You want to know which of 17 point defects in crystals that contain arsenic comes to a change in volume per atom of −2.9 %, give or take 0.2 %. I work through them one at a time with PBEsol in VASP.

The distance to the site's neighbours of each candidate is known from earlier calculations and appears in the table below.

```
candidate,crystal structure,defect,mean distance to neighbours (Å)
RbZn4As3,P4/mmm,"Cs-doped, cell of 32 atoms",3.9173
AlB2Sb2As,P3m1,"Sn-doped, cell of 24 atoms",2.3047
InNi6As,P4/mmm,"Hg-doped, cell of 32 atoms",2.6220
GaInAs2,R3m,"Si-doped, cell of 28 atoms",2.4909
Al5GaAs2P4,Cm,8.33% C,2.0019
Al3In2AsP4,Imm2,"Cd-doped, cell of 30 atoms",2.5438
VZn2AsO7,Cm,"Br-doped, cell of 33 atoms",2.3807
Al5GaAs3P3,P3m1,8.33% S,2.4387
AlIn4As5,I-4m2,25% Mg,2.6375
Al4GaAs5,Cm,12.5% Cd,2.6053
Al2SbAs,P-4m2,25% Sn,2.6289
Ga5Sb4As,R3m,25% Te,2.7165
Ga2CuAsS2,I-4m2,"In-doped, cell of 30 atoms",2.5337
GaInAsP,P-4m2,"Pb-doped, +1.5% biaxial strain in the (001) plane, cell of 32 atoms",2.7115
AlGa2As2P,I-4m2,"Si-doped, cell of 30 atoms",2.3799
InAs,wurtzite,"O-doped, −2% biaxial strain in the (0001) plane, cell of 36 atoms",2.2942
Al2InAsP2,P3m1,"Mg-doped, cell of 24 atoms",2.4907
```

Among point defects in crystals that contain arsenic, a larger distance to the site's neighbours mostly goes with a larger change in volume per atom, according to earlier results. That guides which candidate I try.

1. I start with Al5GaAs3P3 with 8.33% S, which gives −0.8 %.
2. Too high, so I move to a smaller distance to the site's neighbours. Al5GaAs2P4 with 8.33% C has 2.0019 Å and comes out at −3.0 %.

It falls within the tolerance, so this crystal is the one, found after two runs.